## A target work function among films with (100) faces that contain germanium

Which of these 13 films with (100) faces that contain germanium has a work function of 3.980 eV, within 0.040 eV? We calculate the work function one candidate at a time with r2SCAN in VASP. The table shows the mean nearest-neighbour distance of every candidate, taken from earlier calculations.

\begin{tabular}{lrrr}
\hline
candidate & crystal structure & film & mean nearest-neighbour distance (Å) \\
\hline
PtIrSiGe(100) & Pmn2\_1 & 10.8 Å & 2.39 \\
LaPd2Ge2(100) & I4/mmm & 6.5 Å & 2.62 \\
PdIrGe(100) & P4/nmm & 9.6 Å & 2.44 \\
TiNiSiGe(100) & Pmn2\_1 & 3.8 Å & 2.40 \\
Ti2Ag2SiGe(100) & Pmn2\_1 & 5.7 Å & 2.54 \\
CoPtSiGe(100) & Pmn2\_1 & 7.0 Å & 2.29 \\
TiTaSi2Ge2(100) & C2 & 6.4 Å & 2.56 \\
SrPd2Ge2(100) & I4/mmm & 8.7 Å & 2.62 \\
ZrTiSi2Ge2(100) & C2 & 8.7 Å & 2.57 \\
LaRhGe3(100) & I4mm & 6.6 Å & 2.58 \\
Ge2Sn3(100) & P4/mbm & 8.0 Å & 2.79 \\
CaPd2Ge2(100) & I4/mmm & 4.3 Å & 2.55 \\
TiNbSi2Ge2(100) & C2 & 4.3 Å & 2.51 \\
\hline
\end{tabular}

Among films with (100) faces that contain germanium, a larger mean nearest-neighbour distance has mostly gone with a smaller work function in earlier results. That guides which candidate we try.

We start with TiTaSi2Ge2(100): 4.275 eV. Since that is too high, we choose LaPd2Ge2(100), with a larger mean nearest-neighbour distance of 2.62 Å, and obtain 3.935 eV. Since that is too low, we choose LaRhGe3(100), with a smaller mean nearest-neighbour distance of 2.58 Å, and obtain 3.974 eV. The search stops with this crystal, since it is the one we were looking for.